**Finding the biaxial strain in the (001) plane that gives PbO (P4/nmm) a chosen maximum zone-centre phonon frequency without LO shift**

The question here is at which biaxial strain in the (001) plane the maximum zone-centre phonon frequency without LO shift of PbO (P4/nmm) reaches 413.4 cm⁻¹, within 1.0 cm⁻¹. We answer it with PET-OMat-S+D3(BJ) calculations in UPET 0.3.1. The available settings are limited to -1.5, -1, -0.5 and 0 %.

Starting at 0 %, the result is 399.4 cm⁻¹. The value from the first run, made at one end of the range of settings, is too low. The remaining candidates all lie on one side of it. Taking -0.5 % next, we get 406.6 cm⁻¹. A straight line through the last two runs reaches the target at about -0.97 %. The nearest setting available is -1 %, which gives 413.9 cm⁻¹. This is close enough to the target, and no further runs are needed.